Adjustment of biaxial strain in the (100) plane to set the in-plane stress of PbZrO3 (P4mm)

At what biaxial strain in the (100) plane does the in-plane stress of PbZrO3 (P4mm) equal -1.579 GPa to within 0.300 GPa? This is determined by PBE calculations in GPAW 26.7.0. Only the settings -1.5, -0.75, +0.75 and +1.5 % can be computed.

At -1.5 % the calculation yields -3.533 GPa. The current result is too low, and more stretching needs more tensile stress. The search therefore moves to +0.75 %. Result: 1.429 GPa. From the last two runs a linear estimate gives about -0.61 %, so the next run is at -0.75 %, the nearest setting to it. It returns -1.656 GPa. With this result the target of -1.579 GPa is reached within the tolerance, and the search stops.